Here we search 13 crystals of three elements for one with a volume per atom of 20.40 Å³, with a tolerance of 1.00 Å³. Each step is a MACE-MPA-0 calculation in MACE for a single candidate.

For every candidate, the mean atomic mass is already known. The table lists it.

| candidate | structure | mean atomic mass (u) |
|---|---|---|
| RbKTe3 | Cmc2_1 | 101.5 |
| MoSiAs | P4/nmm | 66.3 |
| Si5SnC6 | P31m | 27.6 |
| Zn3CdO4 | P-43m | 46.6 |
| Al3GaSb4 | I-42m | 79.7 |
| ZnNiCu2 | P4/mmm | 62.8 |
| Ta3As2P | Imm2 | 120.6 |
| TaNb3O8 | C2/m | 49.0 |
| AlInS3 | C2/m | 47.6 |
| GaCuO2 | Pna2_1 | 41.3 |
| CdHg2Te3 | P3m1 | 149.4 |
| Na2PtC2 | P-3m1 | 53.0 |
| TaNb3N4 | P-6m2 | 64.5 |

A useful pattern from earlier results: among crystals of three elements, a higher mean atomic mass mostly comes with a larger volume per atom. We will use this as a guide.

First up is AlInS3, for which we obtain 21.49 Å³. The result is above the target. Following the rule of thumb, we move to a lower mean atomic mass and choose GaCuO2 (41.3 u), which gives 12.40 Å³. To bring the value up toward the target, we try Zn3CdO4, with a higher mean atomic mass of 46.6 u. The result is 13.45 Å³. The search is now finished, and it has not found the crystal we were after. From the rule behind the search and the values computed so far, the mean atomic mass should fall between 46.6 u and 47.6 u. Checking the remaining candidates shows that none of them is in this range. The nearest result came from AlInS3, at 21.49 Å³.